## Finding a crystal of chosen mean nearest-neighbour distance among crystals of space group P3m1

This brief searches 10 crystals of space group P3m1 for a mean nearest-neighbour distance of 2.40 Å within 0.02 Å. Candidates are calculated one by one with SevenNet-l3i5 in SevenNet 0.13.0.

The candidates are listed below with their mean atomic mass, which is already known.

| candidate | mean atomic mass (u) |
|---|---|
| HfNi3PtSi | 96.3 |
| Zn2HgTe2Se | 110.9 |
| ZrHfTaN3 | 82.1 |
| AlGa2Sb3 | 88.6 |
| AlMoN2 | 37.7 |
| Si7Ge5 | 46.6 |
| MnZnO2 | 38.1 |
| Cd3SeS2 | 80.1 |
| AlInAsP | 61.9 |
| GaCuSO | 45.3 |

For crystals of space group P3m1, earlier data link a higher mean atomic mass to a larger mean nearest-neighbour distance in most cases, and this steers the selection.

Candidate one is Cd3SeS2: 2.59 Å. Above target. Next is AlInAsP, whose mean atomic mass is lower, at 61.9 u. It returns 2.47 Å. A straight line through the last two results puts the target at a mean atomic mass of about 51.3 u. Of those left, Si7Ge5 comes nearest (46.6 u) and gives 2.40 Å. The search ends with this crystal, which meets the target after three runs.